Which of the crystals of space group I4/mmm that contain oxygen has the wanted volume per atom

The task was to find a crystal with a volume per atom of 17.1 Å³, within 0.9 Å³, among 10 crystals of space group I4/mmm that contain oxygen. Calculations used PBE in VASP, one crystal after another.

For each candidate, the mean atomic mass was known in advance. The table gives it.

```
candidate,mean atomic mass (u)
Ba2CuSb2O6,62
Nb2PbAs2O9,49
Ba2SrHf4PbO12,74
Zr2NbO6,41
Tb2BiO2,112
Zr2Pb3O7,76
MgIn2O4,45
SrCaCo2O4,39
Cs5RbBr2O2,94
CsRb5Br2O2,75
```

We relied on a trend seen in crystals of space group I4/mmm that contain oxygen. Where the mean atomic mass was higher, the volume per atom was mostly larger too. The next candidate was picked on that basis.

The search began with Zr2NbO6, which gave 11.0 Å³.

The value fell short, so we moved to a higher mean atomic mass. Nb2PbAs2O9, at 49 u, gave 12.9 Å³.

Fitting a straight line to the last two results gave a mean atomic mass of about 67 u. The next run was on Ba2CuSb2O6, with 62 u. The value was 16.6 Å³.

That result lay within the tolerance. This was the crystal looked for, found after three runs.